Lattice parameter a of FeC5O5 (C2/c) as a function of pressure

We look for the pressure at which FeC5O5 (C2/c) has a lattice parameter a of 10.91 Å, within 0.03 Å. The runs use PET-MAD-S 1.6+D3(BJ) in UPET 0.3.1. Runs can be carried out at 0, 1, 2 and 3 GPa and at no other setting.

Starting at 0 GPa gives 11.56 Å.

The value so far is too high. Since pressure usually shortens the lattice parameters, the next run uses 1 GPa. It gives 11.24 Å.

A line through the last two points meets the target at about 2.0 GPa. The run at 2 GPa, the nearest setting, yields 11.05 Å.

Fitting a straight line to the last two runs gives roughly 2.7 GPa. The closest setting is 3 GPa, where the value is 10.91 Å.

This meets the target 10.91 Å within the tolerance. The search ends, having taken four runs.